This page records a search for the strain along [100] under uniaxial stress at which the uniaxial stress of HfSn3O8 (Pm) comes to -0.099 GPa, with a tolerance of 0.010 GPa. All runs use PBE in the unnamed code. Only the settings -1.6, -0.8, +0.8 and +1.6 % are available for runs.

Starting at +0.8 %, the result is 0.082 GPa.

As more stretching needs more tensile stress, and the result so far is too high, -1.6 % is tried next. It yields -0.098 GPa.

That is close enough to the target of -0.099 GPa, and the search stops after two runs.